**Tuning the longitudinal speed of sound of InBSbP (R3m) through the biaxial strain in the (0001) plane**

At which biaxial strain in the (0001) plane does the longitudinal speed of sound of InBSbP (R3m) come to 5.21 km/s, within 0.02 km/s? Calculations with PBEsol in Quantum ESPRESSO answer this. At present, the runs are limited to -1.5, 0, +1.5 and +3 %.

The search opens with a run at 0 %, which gives 5.08 km/s. Too low so far. A single point cannot tell which way the value moves, so another run is made at +3 %, giving 4.83 km/s. A straight line through the last two runs reaches the target at about −1.6 %. The nearest available setting is −1.5 %, which gives 5.20 km/s. Since this lies within the tolerance of the target, no further runs are needed.